Using PBEsol in VASP 6.6.1, we calculate the effective hole mass of 14 crystals of space group Cmcm one at a time until one comes to 2.45 mₑ, within 0.09 mₑ.

From earlier calculations, the minimum direct gap of each candidate is already known, and the table below lists these values.

```
candidate	minimum direct gap (eV)
SrAgPO4	2.7
VGaO4	3.2
CsLuCdS3	2.7
MgMoO4	4.0
CsCu2Cl3	1.9
MgCdHF3	4.5
InBr	0.9
CsLuCdTe3	1.4
LiAgS	2.1
CsLuCdSe3	2.0
Li2SeO4	3.7
TlAg2I3	2.0
Li4SiO4	5.3
Li2CrO4	2.4
```

Within crystals of space group Cmcm, earlier results show the minimum direct gaps and effective hole masses mostly rising together, with a larger minimum direct gap usually meaning a larger effective hole mass. This is what guides our choice.

We start with Li2CrO4, which gives 1.89 mₑ.

That is too low, so next comes a crystal with a larger minimum direct gap: VGaO4, whose minimum direct gap is 3.2 eV. It gives 1.76 mₑ.

The rule of thumb fails for VGaO4, whose result lies further from the target. So the minimum direct gap is not all that counts. We continue. To bring the result up, we choose MgMoO4, whose minimum direct gap is larger at 4.0 eV. The calculation gives 1.35 mₑ.

The result for MgMoO4 moved away from the target, against the rule of thumb, so the minimum direct gap is not all that counts. We carry on with the search. To bring the result up, we choose Li4SiO4, whose minimum direct gap is larger at 5.3 eV. The calculation gives 2.67 mₑ.

The value is too high. MgCdHF3 has a smaller minimum direct gap, namely 4.5 eV, so it comes next, giving 2.40 mₑ.

Its value matches the target of 2.45 mₑ within the tolerance, so this is the crystal the search was meant to find.